### Setting the share of Sb replaced by As so that ScSbTeSe2 (R3m) has the required lattice parameter a

Which share of Sb replaced by As gives ScSbTeSe2 (R3m) a lattice parameter a of 3.92 Å, within 0.01 Å? Runs with r2SCAN+D3(BJ) in VASP 6.6.1 settle this. Restrict the search to 0, 25, 50, 75 and 100 %, since these are the only settings at which runs can be carried out.

At 25 % the result is 3.99 Å. This is too high, and one run does not show which way to go, so a second run is made at 75 %. It gives 3.92 Å. This is within the tolerance of the target, so the search ends here.